Here we look for a crystal among 12 crystals that contain barium with a formation energy of -2.648 eV/atom, within 0.100 eV/atom, calculating the formation energy with PBE in VASP candidate by candidate.

From earlier calculations, the candidates have the following values of volume per atom.

| candidate | structure | volume per atom (Å³) |
|---|---|---|
| BaTiSO2 | Pmm2 | 18.25 |
| BaSr2Ta3O9 | P4/mmm | 13.65 |
| BaRu2P2 | I4/mmm | 20.06 |
| BaSc2HfO6 | R32 | 13.57 |
| Ba2TiSnO6 | Pmm2 | 14.08 |
| BaCaAl4Si2Pb2 | P3m1 | 26.25 |
| BaCa7Zn4S12 | Pm | 22.30 |
| Ba2TaBiO6 | R-3 | 16.25 |
| BaAl2PbO6 | R32 | 11.70 |
| Ba2Ni5Ge4 | C2/m | 19.37 |
| Ba2Hf2SO5 | I4/mmm | 16.43 |
| Ba2In2O5 | Ima2 | 17.74 |

As a guide, earlier results show that crystals that contain barium with a larger volume per atom mostly have a higher formation energy.

The first candidate is BaRu2P2, and its formation energy comes out as -0.960 eV/atom. Since the result is above the target, a crystal with a smaller volume per atom comes next. BaSc2HfO6, at 13.57 Å³, gives -3.173 eV/atom. From a straight line through the last two points, the target corresponds to a volume per atom of roughly 15.11 Å³. Among the remaining crystals, Ba2TiSnO6 with 14.08 Å³ comes closest. It gives -2.632 eV/atom. The result falls within the tolerance, so this crystal is the answer and no more candidates need checking.